At what biaxial strain in the (001) plane does the density of NiPd5Ge3 (Amm2) come to 10.10 g/cm³, within 0.01 g/cm³? I answered this with SevenNet-l3i5 calculations in SevenNet. It should be said that runs could only be carried out at -2.4, -1.6, -0.8 and 0 %, and no intermediate settings were considered.

A first run was made at 0 %, and the result is 9.97 g/cm³. It is known that stretching a crystal usually lowers its density. As the result up to this point was too low, this pointed towards -1.6 %, which gave 10.06 g/cm³.

A linear estimate from the last two runs puts the target at roughly -2.31 %, so the next run was at -2.4 %, the closest setting available. It gives 10.10 g/cm³. Since this is within the tolerance, the search stopped at this point, having taken three runs.